### Searching among films that contain scandium for a given surface energy

We search 13 films that contain scandium for a surface energy of 0.53 J/m², allowing a deviation of 0.10 J/m². The calculations, one candidate at a time, use LDA in Quantum ESPRESSO 7.5. For every candidate the mean nearest-neighbour distance is known from earlier calculations, and the table below summarises these values.

```
candidate        crystal structure    film  mean nearest-neighbour distance (Å)
Y2Sc2InN5(100)                C2/m   4.7 Å                                2.062
Sc2AlN3(001)                  Cmcm   8.7 Å                                2.064
Sc3AlIn2N6(100)               C2/m   4.7 Å                                2.071
ScGaN2(11-20)                 R-3m   7.7 Å                                2.048
Sc2AlIn3N6(010)               C2/m  14.3 Å                                2.122
LaYSc2O6(010)                   Cm   6.8 Å                                2.028
Sc2SeS2(100)                 I-4m2   7.6 Å                                2.455
YSc5N6(100)                   C2/m   9.6 Å                                2.089
KScO2(11-20)                  R-3m   7.9 Å                                2.170
ScInN2(010)                   Pmmn   4.5 Å                                2.182
Sc2InN3(11-20)                P3m1   5.2 Å                                2.018
RbScO2(11-20)                 R-3m   8.0 Å                                2.205
Cs2NaScF6(110)               Fm-3m  12.1 Å                                2.198
```

For films that contain scandium, earlier results suggest that a larger mean nearest-neighbour distance mostly goes with a lower surface energy. This trend helps us decide which candidate to try next.

As a first candidate we take LaYSc2O6(010), which gives 1.39 J/m².

Since we are above the target, the next candidate should have a larger mean nearest-neighbour distance. We choose Sc2AlIn3N6(010), whose mean nearest-neighbour distance is 2.122 Å, and get 2.12 J/m².

The result for Sc2AlIn3N6(010) moved away from the target, against the rule of thumb, so the mean nearest-neighbour distance is not all that counts. We continue the search. Because the value is above the target, we look for a larger mean nearest-neighbour distance and take Sc2SeS2(100) (2.455 Å). Its result is 0.59 J/m².

The search among the crystals is complete, since this one meets the target of 0.53 J/m².